The target is a density of 4.35 g/cm³ for Cs4Br3Cl (Cmmm), with a tolerance of 0.01 g/cm³. We vary the biaxial strain in the (001) plane and compute each setting with PET-MAD-S 1.6 in UPET 0.3.1. The setup permits runs at -1.5, -1, -0.5 and 0 %. No intermediate or further settings enter the calculation.

At 0 %, the first calculation yields 4.28 g/cm³.

So far the value is too low. We know that stretching a crystal usually lowers its density. The next run therefore uses −1 % and returns 4.35 g/cm³. This is close enough to the target of 4.35 g/cm³, and the protocol ends after two runs.